We look for the strain along [100] under uniaxial stress at which MnCoSb4 (P2/m) has a maximum atomic spin moment of 2.221 μB, within 0.005 μB, using PBEsol in SIESTA 5.4.2. The set of possible settings is limited to -2, -1, 0, +1 and +2 %.

At 0 %, the first result is 2.264 μB. Too high so far, and with one point the direction is unknown. The run at +1 % gives 2.239 μB. A linear estimate from the last two runs puts the target near +1.7 %. We run at +2 %, the closest setting available, and get 2.218 μB. This meets the target of 2.221 μB within the tolerance, so no further runs are needed. In total the search took three runs.